Among 12 crystals that contain gallium, one is sought whose effective hole mass equals 1.88 mₑ within 0.07 mₑ. The candidates are calculated one after the other with PBEsol in CP2K. All calculations use crystal structures that had previously been relaxed with r2SCAN. For each candidate, the minimum direct gap has already been calculated. The values are as follows.

```json
[
  {"candidate": "Sc5GaN6", "structure": "Amm2", "minimum direct gap (eV)": 1.447},
  {"candidate": "Y5GaN6", "structure": "Amm2", "minimum direct gap (eV)": 0.663},
  {"candidate": "Ba3GaPO7", "structure": "P6_3mc", "minimum direct gap (eV)": 3.253},
  {"candidate": "AlGa2In3P6", "structure": "Pm", "minimum direct gap (eV)": 1.022},
  {"candidate": "SrGaBO4", "structure": "Pnma", "minimum direct gap (eV)": 3.703},
  {"candidate": "LaYGa2O6", "structure": "I-42m", "minimum direct gap (eV)": 3.483},
  {"candidate": "AlGaIn3P5", "structure": "R3m", "minimum direct gap (eV)": 0.707},
  {"candidate": "Ga5AsP3N", "structure": "Imm2", "minimum direct gap (eV)": 0.402},
  {"candidate": "LaScGa2O6", "structure": "I-42m", "minimum direct gap (eV)": 3.113},
  {"candidate": "GaPbBO4", "structure": "Pnma", "minimum direct gap (eV)": 3.232},
  {"candidate": "AlGa5N6", "structure": "R3", "minimum direct gap (eV)": 2.176},
  {"candidate": "Sc2AlGaO6", "structure": "R3", "minimum direct gap (eV)": 4.427}
]
```

Among crystals that contain gallium, a larger minimum direct gap has in earlier results mostly gone with a larger effective hole mass, and the search is guided accordingly.

1. The search begins with Ga5AsP3N. Its effective hole mass is calculated to be 0.13 mₑ.
2. The value is too low. Taking Ba3GaPO7 next, whose minimum direct gap is 3.253 eV and thus larger, gives 1.54 mₑ.
3. A straight line through the last two results puts the target at a minimum direct gap of about 3.940 eV. Of the crystals left, SrGaBO4 comes nearest, with 3.703 eV. It gives 1.92 mₑ.

This lies within the tolerance, and the crystal is accordingly the one sought.